Using SCAN in VASP, we look through 10 crystals of three elements one by one for an effective electron mass of 0.184 mₑ, within 0.020 mₑ. From previous calculations, the minimum direct gap of each candidate is as follows.

```
candidate                   minimum direct gap (eV)
CsGeBr3 (cubic perovskite)                     0.63
Cu2PbO2 (C2/c)                                 0.91
HfSiO4 (Cmmm)                                  2.43
Al2SbAs (P-4m2)                                0.97
KPbBr3 (Pnma)                                  3.69
In5BN6 (P31m)                                  0.38
Si2SnC3 (I-4m2)                                2.05
MgCd2S3 (Imm2)                                 2.20
MgBeC4 (Cmmm)                                  2.90
YAlN2 (R-3m)                                   2.51
```

The choice is guided by earlier results for crystals of three elements, in which candidates with a larger minimum direct gap mostly have a larger effective electron mass.

Starting with Si2SnC3, the result is 0.294 mₑ. Since the value is too high, a crystal with a smaller minimum direct gap comes next. That is Al2SbAs, at 0.97 eV, and it yields 0.172 mₑ. That makes this the crystal we were after, and the search is complete.